**Search over strain along [1-100] under uniaxial stress for the target density of In8Te3Se3S2 (P3m1)**

The goal is the strain along [1-100] under uniaxial stress that brings the density of In8Te3Se3S2 (P3m1) to 5.424 g/cm³, with a tolerance of 0.006 g/cm³. The runs use PBE+D3(BJ) in VASP. We can run calculations only at -2.4, -1.2, 0, +1.2 and +2.4 %.

We start at −2.4 % and obtain 5.459 g/cm³. The current result is too high, and stretching a crystal usually lowers its density. The next run therefore uses 0 % and yields 5.396 g/cm³.

From a linear estimate on the last two points, the target lies at about −1.1 %. The run at the nearest setting, −1.2 %, gives 5.427 g/cm³. The target of 5.424 g/cm³ is met within the tolerance, so no further run is needed.